For SiSn (zinc blende), the biaxial strain in the (111) plane giving a maximum zone-centre phonon frequency without LO shift of 367.87 cm⁻¹ within 0.90 cm⁻¹ is located by calculations with GFN1-xTB in tblite 0.8.0. Runs can be performed at -4.5, -3, -1.5 and 0 %, and at no other setting.

The search starts at -4.5 %, with a result of 376.44 cm⁻¹. The first run used the extreme setting at one end of the available range, and its value was already too high. Only settings on one side of it could therefore bring the value down, and the next run used -3 %, which gave 375.89 cm⁻¹. Not far enough yet, though in the right direction. At -1.5 %, further along, the result is 367.75 cm⁻¹. This lies within the tolerance of the target value, and the search ends here.